Electron affinity as a selection criterion within films with (11-20) faces

Among 11 films with (11-20) faces, which has an electron affinity of 1.8 eV, within 0.1 eV? To find out, we calculated the electron affinity of one candidate at a time with PBE in VASP. Below, the candidates are listed together with their band gap from earlier calculations.

```
candidate          crystal structure                     film  band gap (eV)
MgTiO3(11-20)                    R-3                    7.6 Å            2.8
AlGaBiAs(11-20)                  R3m                   10.8 Å            0.3
CdSnTe2(11-20)                  R-3m                    4.5 Å            0.8
AlB2P3(11-20)                   P3m1                    8.5 Å            0.5
LaAgO2(11-20)               P6_3/mmc                    9.6 Å            2.3
La2ScFeO6(11-20)               P-6m2                    7.6 Å            0.2
MgSnN2(11-20)                   P3m1                    3.5 Å            1.2
Mg2SeS(11-20)                   P3m1                   10.4 Å            3.0
CsRbI2(11-20)                      –  11 Å, Rb at the surface            3.4
Al2Ga2AsP3(11-20)                R3m                    7.9 Å            1.3
ZnCdSeS(11-20)                   R3m                    6.1 Å            1.8
```

Earlier results for films with (11-20) faces show that those with a larger band gap mostly have a smaller electron affinity. We use this to guide the choice of candidates.

Starting with MgSnN2(11-20), we obtain an electron affinity of 4.3 eV. Too high a value calls for a larger band gap. The next candidate is CsRbI2(11-20), at 3.4 eV, and it gives 1.8 eV. This crystal satisfies the target of 1.8 eV, which ends the search.